The goal is a band gap of 3.800 eV, within 0.200 eV, among 11 crystals of space group C2/m. Each candidate is calculated in turn, using HISS in the unnamed code. Below, each candidate is listed with its volume per atom from earlier calculations.

```
candidate   volume per atom (Å³)
SnPb3S4                     25.9
TaIr5                       14.4
AlGa2Au3O6                  11.6
NiCuAu2Sn4                  19.8
GdGaO3                      12.7
Ga2O3                       10.3
PdPt3Si8                    15.6
SnPb3Se4                    28.6
SnPb3Te4                    33.7
Sc2Ga2InN5                  10.6
TaPd5                       15.0
```

Among crystals of space group C2/m, a larger volume per atom has mostly gone with a smaller band gap in earlier results, and the search uses this as a guide.

1. We start with SnPb3S4, which gives 0.626 eV.
2. Since the result falls short, the next pick has a smaller volume per atom: TaPd5 at 15.0 Å³, yielding 0.000 eV.
3. The result of TaPd5 moved away from the target, against the rule of thumb, so volume per atom is not all that counts. The search continues. With the result too low, we turn to Ga2O3, which has a smaller volume per atom (10.3 Å³). Result: 5.528 eV.
4. A linear estimate based on the last two results gives a volume per atom of about 11.8 Å³. Of the remaining crystals, AlGa2Au3O6 is closest at 11.6 Å³, and its result is 2.123 eV.
5. Below target, so we choose a smaller volume per atom. Sc2Ga2InN5 (10.6 Å³) gives 3.792 eV.

The search is therefore over: this crystal meets 3.800 eV.